Finding the strain along [100] under uniaxial stress at which WP (I4_1md) has the wanted density

Using PBEsol in VASP, we search for the strain along [100] under uniaxial stress that brings the density of WP (I4_1md) to 12.39 g/cm³, accepting any result within 0.01 g/cm³. The setup allows runs at 0, +1, +2 and +3 % only, and nothing in between.

The first run, at 0 %, gives 12.47 g/cm³. Our current value was too high. Physics helps here: stretching a crystal usually lowers its density. That fixes the side of the next setting, +1 %, and the run there gave 12.43 g/cm³. From a linear estimate through the last two points, the target lies near +2.0 %. We ran the closest available setting, +2 %, and obtained 12.39 g/cm³. This is within the tolerance. The search ends at +2 %, with 12.39 g/cm³, after three runs in total.

The runs described so far are summarised below, in the order in which we made them.

```
strain (%)  density (g/cm³)
0                     12.47
1                     12.43
2                     12.39
```